**Matching a desired maximum zone-centre phonon frequency without LO shift across crystals that contain tantalum**

The aim is to identify one of 10 crystals that contain tantalum with a maximum zone-centre phonon frequency without LO shift of 643.27 cm⁻¹, accurate to 20.00 cm⁻¹, and PET-MAD-S 1.6 calculations in UPET are carried out candidate by candidate. Earlier calculations provide the bulk modulus for every candidate, as summarised below.

| candidate | structure | bulk modulus (GPa) |
|---|---|---|
| Ta5AlC6 | Pmmm | 274 |
| TaNbSe8 | P422 | 44 |
| TaVRe2 | P2/m | 200 |
| TaAlCN | P3m1 | 203 |
| TaMoSiC | R3m | 210 |
| Ta2WMo3 | Amm2 | 186 |
| TaRuP2 | Pmm2 | 201 |
| Ta5MoC6 | P-3m1 | 263 |
| Ta2Nb3C5 | R-3m | 236 |
| Ti2Ta | P3m1 | 122 |

The choice of candidates was guided by earlier results for crystals that contain tantalum, in which a higher bulk modulus is mostly accompanied by a higher maximum zone-centre phonon frequency without LO shift.

The first calculation, for Ta2WMo3, returns 216.93 cm⁻¹. Because the last value is too low, Ta5MoC6 is chosen next for its higher bulk modulus of 263 GPa, yielding 630.26 cm⁻¹. This value matches the target of 643.27 cm⁻¹ within the tolerance, so this crystal is the one sought.